Setting the volume per atom of WSe2 (P6_3/mmc) by adjusting the biaxial strain in the (0001) plane

At what biaxial strain in the (0001) plane does WSe2 (P6_3/mmc) reach a volume per atom of 20.45 Å³, to within 0.05 Å³? Calculations with PBE+D3(BJ) in GPAW 26.7.0 answer this. The set of possible runs is fixed: 0, +1, +2 and +3 %.

At +3 %, the first value obtained is 20.78 Å³. So far the result is too high, and we know that stretching a crystal usually gives it more volume. That points to +1 % as the next setting. It gives 20.12 Å³. From a straight line through the last two runs, the target should lie near +2.0 %. A run at +2 %, the nearest setting on offer, gives 20.45 Å³. The result lies within the tolerance, which ends the search after three runs.